Using VASP with r2SCAN, we determined which biaxial strain in its plane brings the electron affinity of HfSn3Se6S2 (single layer) to 5.748 eV, allowing a deviation of 0.008 eV. Runs are available at -1.5, -0.75, 0, +0.75 and +1.5 % and at no other settings.

At 0 %, the calculated value is 5.845 eV. The value exceeds the target. To establish the direction of change, we ran a second calculation at -0.75 %, which yields 5.799 eV. The last two values, joined by a straight line, point to about -1.58 %. Since -1.5 % is the closest available setting, it was used next and gives 5.749 eV. This meets the target within the tolerance, and the search is therefore complete.

The following table gives every run mentioned above, in the sequence in which the runs were carried out.

```
strain (%)  electron affinity (eV)
0                            5.845
-0.75                        5.799
-1.5                         5.749
```